# Locating a target in-plane stress for BiSb5Te9 (Cm) by scanning the biaxial strain in the (001) plane

Using VASP at the PBE+D3(BJ) level, we search for the biaxial strain in the (001) plane that brings the in-plane stress of BiSb5Te9 (Cm) to -1.80 GPa within 0.20 GPa. Within this study, simulations are restricted to -2.4, -1.2, +1.2 and +2.4 %.

A first calculation at +1.2 % returns 0.80 GPa. The value so far is too high. Since more stretching needs more tensile stress, the next run uses -1.2 % and gives -0.86 GPa.

Following a straight line through the latest pair of runs points to roughly -2.6 %. The calculation at -2.4 % returns -1.73 GPa. This value is within the tolerance, and the search stops here after three runs.